The task was to find the strain along [1-100] under uniaxial stress at which the minimum direct gap of Al2O3 (R-3c) reached 5.99 eV, within 0.01 eV. This was answered with calculations using PBEsol in Quantum ESPRESSO. Runs were limited to -1.6, -0.8, 0, +0.8 and +1.6 %, and the answer was sought among these settings only.

We started at +1.6 %, which gave 5.81 eV. The first result, obtained at the end of the available range, was too low. Only one direction was left to search, and 0 % was tried next. It gave 5.99 eV. This met the requirement, and no further runs were made.